Using VASP with PBE, the band gap is calculated for one candidate at a time, to find which of 14 crystals of space group P1 has a value of 0.8 eV, within 0.1 eV. The mean nearest-neighbour distance of each candidate is already known from earlier calculations and is listed in the table below.

```
candidate,mean nearest-neighbour distance (Å)
Cs4Ga3BSe12,2.60
HfSiGe2N4O2,1.77
MgSi2Ge2Sn3N8,1.90
AlGaBiP,2.50
AlGa2In3AsP5,2.44
ScAl2Ga2N5,2.05
ZrHfSi2O8,1.71
Ta6NbSbN8O8,1.95
Te7Se2,2.74
In4AsPO10,1.84
Li2Al2SiGe3O12,1.76
ScInSiGeO7,1.77
W2MoTeO12,1.84
MgZnGeSnN4,1.98
```

Earlier results for crystals of space group P1 show that those with a larger mean nearest-neighbour distance mostly have a lower value of the band gap. This was used to guide the choice of candidates. Starting with MgSi2Ge2Sn3N8, the band gap comes out as 1.1 eV. The result lies above the target, so MgZnGeSnN4 is tried next, as its mean nearest-neighbour distance is larger (1.98 Å). It gives 1.2 eV. Here the rule of thumb fails, because the result for MgZnGeSnN4 moved away from the target. The mean nearest-neighbour distance alone does not decide the outcome, so the search continues. Since the result is above the target, a crystal with a larger mean nearest-neighbour distance is chosen next. This is ScAl2Ga2N5, whose mean nearest-neighbour distance is 2.05 Å, and it gives 1.9 eV. The result for ScAl2Ga2N5 does not follow the rule of thumb and lies further from the target. This means that other things besides the mean nearest-neighbour distance play a part, and the search goes on. Since the result is above the target, a crystal with a larger mean nearest-neighbour distance is chosen next. This is AlGa2In3AsP5, whose mean nearest-neighbour distance is 2.44 Å, and it gives 0.7 eV. This is within the tolerance of the target, so this crystal is the one that was looked for.